A search by band gap among crystals of space group P6_3/mmc that contain oxygen

Search among 14 crystals of space group P6_3/mmc that contain oxygen for a band gap of 4.026 eV, within 0.200 eV. Each band gap is calculated separately, with mBJ in VASP 6.6.1. The atomic positions and cells were relaxed with PBE before this step.

The mean atomic mass of each candidate is already known:

```
candidate  mean atomic mass (u)
AlAuO2                       64
GaInO2                       54
ScGaO3                       33
LuAlO3                       50
GaInO3                       47
AlBiO3                       57
AlInO3                       38
GaBiO3                       65
GaCuO2                       41
ScInO3                       42
YAlO3                        33
LuGaO3                       59
YScO3                        36
MgO                          20
```

The choice rests on earlier results for crystals of space group P6_3/mmc that contain oxygen. In these, the band gap mostly falls as the mean atomic mass rises.

Start with AlBiO3. Result: 2.678 eV. The result is below the target. So the next pick is GaInO3, with a lower mean atomic mass of 47 u. It gives 3.469 eV. Linear estimate from the last two results: a mean atomic mass of about 40 u. The nearest remaining candidate is GaCuO2 (41 u). Result: 1.151 eV. For GaCuO2 the value went the wrong way. The rule of thumb failed here. The mean atomic mass is not the only factor. The search continues. Since the result is too low, the next candidate has a lower mean atomic mass. This is MgO, with 20 u. Its result: 5.510 eV. The last result is too high. So a crystal with a higher mean atomic mass is next: ScGaO3, with 33 u. It gives 4.782 eV. The result is above the target. So the next pick is AlInO3, with a higher mean atomic mass of 38 u. It gives 4.063 eV. The tolerance is met, so this is the crystal we wanted.